# Picking out a crystal with the right formation energy from crystals that contain aluminium

Our goal is a crystal with a formation energy of -1.4825 eV/atom, within 0.1000 eV/atom, chosen from 11 crystals that contain aluminium. The calculations use LDA in VASP, and we run them for one candidate at a time.

Before we begin, it helps to look at the volume per atom of each candidate. The values come from earlier calculations and are shown below.

\begin{tabular}{lr}
\hline
candidate & volume per atom (Å³) \\
\hline
Al3RhRu2 (P4/mmm) & 12.94 \\
Nb3AlCuMo3 (Pmm2) & 15.30 \\
Al6CuIr (P-6m2) & 14.97 \\
TaNbAl2O8 (I-4m2) & 10.40 \\
Al2GaN3 (P6\_3mc) & 10.55 \\
AlGa2SbN4 (Pm) & 12.16 \\
AlMoN2 (P3m1) & 10.86 \\
La2AlGaO6 (C2/m) & 10.96 \\
TiAl2Mo3C2 (P3m1) & 12.88 \\
Hf2Be2AlSb (P-6m2) & 15.72 \\
AlIn2P3 (P3m1) & 23.18 \\
\hline
\end{tabular}

When we choose among the candidates, a pattern from earlier results helps. In crystals that contain aluminium, those with a larger volume per atom mostly also have a higher formation energy.

We start with TaNbAl2O8, whose formation energy comes out as -3.2082 eV/atom. Since the value is too low, a crystal with a larger volume per atom is chosen next. This is Nb3AlCuMo3, with 15.30 Å³, and it gives -0.0380 eV/atom. If we draw a straight line through the last two results, it reaches the target at a volume per atom of roughly 13.07 Å³. The closest remaining candidate is Al3RhRu2 (12.94 Å³), which gives -0.8104 eV/atom. A straight line through the last two results puts the target at a volume per atom of about 10.89 Å³. Of the candidates left, AlMoN2 comes nearest, with 10.86 Å³, and it gives -0.9544 eV/atom. The result is above the target. Moving to a smaller volume per atom leads to Al2GaN3, whose volume per atom is 10.55 Å³. The calculation gives -1.4265 eV/atom. Because this result is within the tolerance, this crystal is the one we were looking for.